Goal: pick, from 10 crystals of space group I4/m, a crystal with an elastic constant C11 of 171 GPa within 10 GPa. The elastic constant C11 comes from PET-OMAD-S runs in UPET, one candidate at a time. Earlier calculations supply the volume per atom for every candidate. The table collects these values.

```
candidate  volume per atom (Å³)
Re5As4                   16.590
TiW4                     15.622
Li4SnO4                  11.122
Sc4InN5                  11.419
Ba2CaWO6                 14.628
ScAg4                    17.148
Tl2TeS4                  27.492
Ba2CaReS6                23.891
YAl4N5                    9.704
Ni4Mo                    11.245
```

Among crystals of space group I4/m, those with a larger volume per atom mostly have a lower elastic constant C11, according to earlier results. We use this to choose the next candidate. First, Sc4InN5 yields 366 GPa. To bring the value down, we pick a crystal with a larger volume per atom, ScAg4 at 17.148 Å³. It gives 146 GPa. A straight line through the last two results puts the target at a volume per atom of about 16.497 Å³. The closest remaining candidate is Re5As4, at 16.590 Å³, and it gives 175 GPa. This crystal satisfies the target of 171 GPa within the tolerance, and the search closes after three runs.